Finding the biaxial strain in the (010) plane at which MgZnSeS (Pmm2) reaches a chosen phonon-limited hole mobility at 300 K in the strained plane

The aim here is to find the biaxial strain in the (010) plane at which the phonon-limited hole mobility at 300 K in the strained plane of MgZnSeS (Pmm2) reaches 29.3 cm²/(V s), within 1.0 cm²/(V s). This is done with calculations using PBEsol in Quantum ESPRESSO 7.5. The mobility also draws on other calculations: HSE06 bands from VASP, and GGA electron–phonon couplings from Quantum ESPRESSO. Only a fixed set of settings is available for the runs, namely 0, +0.8, +1.6 and +2.4 %.

The search starts at 0 %, where the result is 43.4 cm²/(V s).

Since the first result was too high and it came from the setting at the very end of the range, the search had to move in the only direction left. This led to +0.8 %, which gave 29.2 cm²/(V s). This is within the tolerance of the target, so the search ends here.